### Searching crystals that contain indium for a chosen band gap

The task: find, among 14 crystals that contain indium, a crystal whose band gap comes within 0.1 eV of 3.7 eV. SIESTA computes one candidate after the other with PBEsol. Before these calculations, PBE relaxes the crystal structures.

We already know the mean atomic mass for all candidates. Here are the values.

| candidate | mean atomic mass (u) |
|---|---|
| InTe (rock salt) | 121 |
| Al3In3WO12 (R3) | 42 |
| Al3InO6 (Pc) | 29 |
| ZnIn2SnO6 (P-6m2) | 51 |
| Ga2In3As2P3 (Imm2) | 73 |
| Li6GaIn5 (P3m1) | 57 |
| Sc2AlInO6 (R3) | 33 |
| AlInCo2Cu2 (P-6m2) | 64 |
| MgInNi2 (Heusler) | 64 |
| ScAlGaInO6 (Cm) | 35 |
| Sr2InCu3O7 (Pmmm) | 46 |
| NaMn2InTe4 (I-42m) | 95 |
| Al3InP4 (P3m1) | 40 |
| Al3In5O12 (P1) | 42 |

The search draws on a trend in earlier results for crystals that contain indium. Those with a higher mean atomic mass mostly show a smaller band gap.

1. The first candidate is Li6GaIn5, and its band gap comes out at 0.0 eV.
2. Too low. We turn to Sc2AlInO6, whose mean atomic mass is lower at 33 u, and obtain 3.7 eV.

This is the crystal the search is after, found after two runs.